Finding the strain along [0001] under uniaxial stress that gives Si2Ge (P3m1) a chosen volume per atom

Which strain along [0001] under uniaxial stress gives Si2Ge (P3m1) a volume per atom of 21.255 Å³, within 0.020 Å³? We answer this with PBE calculations in VASP 6.6.1. Here the calculation accepts only a few settings, namely -3, -2, -1 and 0 %.

A first calculation at 0 % gives 21.534 Å³.

So far the result is too high. We know that stretching a crystal usually gives it more volume. This points us to -1 %, and the run there gives 21.388 Å³.

The last two runs, joined by a straight line, put the target at about -1.9 %. We take -2 % as the nearest setting and find 21.245 Å³.

The run at -2 % yields 21.245 Å³ and so meets the target of 21.255 Å³.